The question here is which biaxial strain in the (11-20) plane brings the Fermi velocity of VBC (P-6m2) to 4.564 ×10⁵ m/s, within 0.030 ×10⁵ m/s. I ran LDA in VASP to find it. The available runs cover -1.2, 0, +1.2 and +2.4 % and nothing in between.

Starting at 0 %, I obtain 4.412 ×10⁵ m/s.

The value is too low. With a single run I cannot tell the direction, so I make a second run at +2.4 %, which gives 3.987 ×10⁵ m/s.

A straight line through the last two runs reaches the target at about -0.9 %. The nearest setting available is -1.2 %, which gives 4.562 ×10⁵ m/s.

That is close enough, so no further runs were needed.